The task is to identify which of 13 point defects in crystals that contain oxygen has a change in volume per atom of 1.056 % within 0.200 %. Candidates are calculated one after another with PBE+D3, using SIESTA.

Values of distance to the site's neighbours from earlier calculations are given below for all candidates.

| candidate | crystal structure | defect | mean distance to neighbours (Å) |
|---|---|---|---|
| ZnO | wurtzite | 12.5% Al | 1.8321 |
| Mg6ZnSnO8 | C2/m | 8.33% Al | 1.9463 |
| SrCu2O2 | I4_1/amd | 25% N | 1.8268 |
| MgZnO2 | Cm | 25% La, −2% biaxial strain in the (10-10) plane | 2.2866 |
| MgZn5O6 | P3m1 | 16.7% N | 2.0429 |
| MgZn2CdO4 | R3m | 6.25% P | 2.3834 |
| NaLiAl2O4 | Pc | Mg-doped, cell of 32 atoms | 2.0785 |
| GeO2 | P3_221 | 16.7% Al | 1.7787 |
| Zn2CdO3 | P3m1 | In-doped, cell of 36 atoms | 2.0967 |
| GeSnO4 | Cmmm | Al-doped, cell of 24 atoms | 1.9514 |
| Mg2Zn3O5 | R3m | 6.67% N | 1.9677 |
| SnSiO4 | Cmmm | Bi-doped, cell of 24 atoms | 2.1972 |
| BaSn2PbO6 | Amm2 | 8.33% F | 2.3075 |

The choice of the next candidate was guided by earlier results for point defects in crystals that contain oxygen, according to which the change in volume per atom mostly rises with the distance to the site's neighbours.

Starting with Al-doped GeSnO4, a value of -0.372 % is obtained.

As the value falls short of the target, a candidate with a larger distance to the site's neighbours is chosen, namely Mg-doped NaLiAl2O4 (2.0785 Å), which yields 2.248 %.

Based on a straight line through the last two values, the target lies at a distance to the site's neighbours of approximately 2.0207 Å. The closest candidate not yet calculated is MgZn5O6 with 16.7% N, at 2.0429 Å, and its result is 1.505 %.

A crystal with a smaller distance to the site's neighbours is required because the result lies above the target. Mg2Zn3O5 with 6.67% N, with a distance to the site's neighbours of 1.9677 Å, is calculated next and gives 0.043 %.

The search was concluded without a match. The distance to the site's neighbours required to reach 1.056 % was estimated from the preceding results and the guiding rule to lie between 1.9677 Å and 2.0429 Å, but none of the untried candidates has a value in that range. The nearest value, 1.505 %, was found for MgZn5O6 with 16.7% N.